The question here is the pressure at which the lattice parameter c of H4CN2O (P-42_1m) comes to 4.55 Å, within 0.01 Å. It is answered by calculations with r2SCAN+rVV10 in VASP. Calculations can be done at 0, 2, 4 and 6 GPa and at no other setting.

A first calculation at 0 GPa yields 4.64 Å.

It is known that pressure usually shortens the lattice parameters. With the current value too high, the search continues at 2 GPa, which yields 4.60 Å.

A linear estimate from the last two runs puts the target at about 4.5 GPa. The nearest available setting, 4 GPa, gives 4.58 Å.

By a linear estimate from the last two runs, the target lies at about 7.0 GPa. The next run is at 6 GPa, the nearest available setting, and gives 4.55 Å.

This agrees with 4.55 Å to within the tolerance, and the search is complete.